The task is to find, among 14 crystals of two elements, one with a maximum zone-centre phonon frequency without LO shift of 240.61 cm⁻¹ (within 20.00 cm⁻¹). Candidates are calculated one by one using MACE-MPA-0 in MACE.

The candidates and their known mean atomic mass are as follows.

```
candidate,structure,mean atomic mass (u)
NbPt,NiAs type,144.0
Ta2S5,Cmmm,74.6
ZrCr2,cubic Laves,65.1
Al2O3,P-3m1,20.4
Ni2Ir7,P-31m,162.5
CuRh,Cmmm,83.2
Li3Sb,Fm-3m,35.6
Co2Mo,cubic Laves,71.3
TiSn,P6_3/mmc,83.3
Sb3Te4,P6_3/m,125.1
NaBi3,Cu3Au type,162.5
NbAu,P4/mmm,144.9
Si3N4,P6_3/m,20.0
Si13Ge,Cm,31.3
```

The choice is guided by earlier results for crystals of two elements. There, crystals with a higher mean atomic mass mostly had a lower maximum zone-centre phonon frequency without LO shift. The first candidate is NbPt. Its maximum zone-centre phonon frequency without LO shift comes out at 182.18 cm⁻¹. Since the result is too low, we turn to TiSn, which has a lower mean atomic mass (83.3 u). It gives 238.87 cm⁻¹. This crystal meets the target, and we stop.